The aim of this numerical experiment is to find the biaxial strain in the (100) plane at which the volume per atom of ZrWSn2Se4S4 (C2/m) reaches 25.13 Å³, within 0.03 Å³, using r2SCAN calculations in VASP. Runs are available at -0.75, 0, +0.75 and +1.5 % and at no other setting.

Starting at +1.5 %, we obtain 25.78 Å³. As the current result is too high and stretching a crystal usually gives it more volume, the search continues on the side this indicates, with +0.75 %. That run gives 25.57 Å³. From a straight line through the last two points, the target should lie at about -0.82 %. The closest setting that can be used is -0.75 %, which yields 25.13 Å³. After three runs, the setting -0.75 % gives 25.13 Å³ and so meets the target of 25.13 Å³.